### Al2SeS (P-6m2): setting the mean nearest-neighbour distance by means of the pressure

A search was made for the pressure at which the mean nearest-neighbour distance of Al2SeS (P-6m2) equals 2.3610 Å to within 0.0020 Å, using r2SCAN+D3(BJ) as implemented in GPAW. Only the settings 0, 1, 2 and 4 GPa can be examined, as the runs are restricted to these values.

The value obtained at 0 GPa, the starting point, is 2.3771 Å. It is known that pressure usually brings the atoms closer together. As the result so far was too high, the search continued with 1 GPa, yielding 2.3687 Å.

Drawing a straight line through the last two points suggests a setting of about 1.9 GPa. The calculation at 2 GPa, the nearest possible value, gives 2.3610 Å. This is close enough to the target of 2.3610 Å, and the search ended after three runs.